The target is a surface energy of 2.5 J/m², within 0.1 J/m². The candidates are 13 films with (11-20) faces that contain carbon. One candidate at a time is calculated with PBE in VASP.

Earlier calculations give the mean nearest-neighbour distance of each candidate. The table lists these values.

```
candidate         crystal structure   film  mean nearest-neighbour distance (Å)
HfMoCN(11-20)                  P3m1  9.0 Å                                 2.12
MoC(11-20)                  WC type  7.3 Å                                 2.12
TiWC(11-20)                    P3m1  6.0 Å                                 2.06
HfTiSi2C4(11-20)               P3m1  4.9 Å                                 1.90
TiSiC2(11-20)                P6_3mc  6.4 Å                                 1.87
Si3C(11-20)                     R3m  5.1 Å                                 1.99
KCaCO3F(11-20)                P-6m2  7.7 Å                                 1.79
SiC3(11-20)                     R3m  8.5 Å                                 1.59
SiC(11-20)                     P3m1  9.3 Å                                 1.74
ZrHfCN(11-20)                  P3m1  6.4 Å                                 2.15
Si3GeSnC3(11-20)               P3m1  5.1 Å                                 1.94
TaNbC(11-20)                   P3m1  4.7 Å                                 2.11
BaCO3(11-20)                    R3m  8.1 Å                                 1.59
```

The choice of candidate follows a rule for films with (11-20) faces that contain carbon. In earlier results, a larger mean nearest-neighbour distance mostly came with a higher surface energy.

The search starts with SiC3(11-20). The result is 2.0 J/m².

The target is higher. Hence SiC(11-20) is tried, whose mean nearest-neighbour distance is larger at 1.74 Å. Its value is 2.5 J/m².

This is the crystal sought. The search stops after two runs.